## Search over the biaxial strain in the (0001) plane for a specified density in TaSnS2 (P6_3/mmc)

This workflow searches for the biaxial strain in the (0001) plane that brings the density of TaSnS2 (P6_3/mmc) to 7.31 g/cm³ (tolerance 0.02 g/cm³). Each run is a PBEsol calculation in GPAW 26.7.0. The permitted settings are fixed at -1, 0, +1 and +2 %, and no other values can be requested.

The search begins with a run at -1 %. The result is 7.55 g/cm³. Because stretching a crystal usually lowers its density and the current value is too high, the workflow selects 0 % as the next setting. It returns 7.42 g/cm³. A straight line through the last two runs reaches the target at about +0.8 %. The nearest available setting is +1 %, which gives 7.30 g/cm³. The result is close enough to 7.31 g/cm³, and the search stops here after three runs.